Our aim was to tune the strain along [0001] under uniaxial stress until the minimum optical phonon frequency of Ti (P6/mmm) came within 1 cm⁻¹ of 128 cm⁻¹. All runs were done in the unnamed plane-wave code with HSEsol. The runs were limited to -1.5, -0.75, 0, +0.75 and +1.5 %, so no other settings were available to us.

At 0 %, the result is 136 cm⁻¹.
The value is above the target, but from a single run we do not know in which direction to move. A second run at -1.5 % gives 126 cm⁻¹.
The runs at -1.5 % and 0 % enclose the target. At -0.75 %, between them, the result is 131 cm⁻¹.
In the end no setting worked. The settings -1.5 % and -0.75 % are neighbours, and 128 cm⁻¹ falls between their results, yet both miss the tolerance. The nearest is -1.5 %, giving 126 cm⁻¹, and a linear interpolation puts the target at roughly -1.20 %.